There are 13 crystals of four elements to choose from. We want one with a transverse speed of sound of 2.96 km/s, give or take 0.07 km/s. We calculate one candidate at a time with PET-OMat-S in UPET.

Earlier calculations give the volume per atom for each candidate. They are listed in the table below.

<table>
<tr><th>candidate</th><th>structure</th><th>volume per atom (Å³)</th></tr>
<tr><td>Zn2HgTe2Se</td><td>P3m1</td><td>29.87</td></tr>
<tr><td>Ga3InAsN3</td><td>P3m1</td><td>15.43</td></tr>
<tr><td>GaInAsN</td><td>Pmm2</td><td>19.47</td></tr>
<tr><td>BaHfTi2O6</td><td>R3</td><td>12.82</td></tr>
<tr><td>AlGa3In4As8</td><td>I-4m2</td><td>26.60</td></tr>
<tr><td>TaNbMoC3</td><td>Imm2</td><td>11.05</td></tr>
<tr><td>CoIrSiGe</td><td>Pmm2</td><td>13.40</td></tr>
<tr><td>TiRuWC</td><td>P6_3mc</td><td>12.87</td></tr>
<tr><td>Ta6VSiC4</td><td>P-6m2</td><td>13.12</td></tr>
<tr><td>AlGa2InSb4</td><td>P-4m2</td><td>31.64</td></tr>
<tr><td>Zr4Al2CN</td><td>P-3m1</td><td>16.98</td></tr>
<tr><td>MnFeNi9Pt</td><td>P3m1</td><td>11.51</td></tr>
<tr><td>HfTiV2Mo8</td><td>Pmm2</td><td>16.89</td></tr>
</table>

For crystals of four elements, earlier results show that the volume per atom and the transverse speed of sound mostly move in opposite ways. So a larger volume per atom points to a lower transverse speed of sound. I chose candidates with this in mind. The search begins with AlGa2InSb4. Its transverse speed of sound is 2.19 km/s. That value is too low. We move to a smaller volume per atom and take AlGa3In4As8, whose volume per atom is 26.60 Å³. The result is 2.42 km/s. A linear estimate from the last two results gives a volume per atom of about 14.77 Å³. Ga3InAsN3 is the closest of the remaining candidates, with 15.43 Å³. It gives 2.98 km/s. This is within the tolerance of the target. So this is the crystal we were looking for.